We have been determining, by calculation with HSE06 in the unnamed plane-wave code, which pressure gives Rb2O (antifluorite) a band gap of 2.772 eV to within 0.010 eV. The calculations could only be carried out at 0, 0.5, 1, 1.5 and 2 GPa, so the answer has to be read from these settings.

At 2 GPa, the first calculation returned 2.888 eV. After the first run, made at an extreme of the range, came out too high, the direction of the search was fixed, and the following run at 1 GPa produced 2.771 eV. Since this is within the tolerance, the search was complete. The runs suggest, by interpolation, that the precise value of 2.772 eV would be obtained at around 1.009 GPa.